We look for a crystal among 9 crystals of space group R3 with a band gap on the k-point mesh of 3.70 eV, to within 0.10 eV. Each candidate is calculated separately, using PBE+U in VASP. A gap below 0.1 eV counts as zero. Each candidate's mean atomic mass is known in advance. The values are:

```
candidate	mean atomic mass (u)
Mn3PO4F3	28.8
MgCrBi2O6	59.0
Mn3AsO4F3	32.8
Eu10Zn3AlRu6	117.5
Ti2VCuO6	30.6
Fe3Co3B4O12	26.3
Na2VTeO6	32.1
KFeP3O9	23.7
Mn3SbO4F3	37.1
```

In earlier results for crystals of space group R3, the band gap on the k-point mesh has mostly been smaller where the mean atomic mass is higher, so the mean atomic mass serves as a guide for picking candidates.

For the first candidate, Mn3SbO4F3, the calculation gives 2.31 eV. The result is below the target. We move to a crystal with a lower mean atomic mass, KFeP3O9 at 23.7 u, and obtain 3.72 eV. This is the crystal the search was looking for.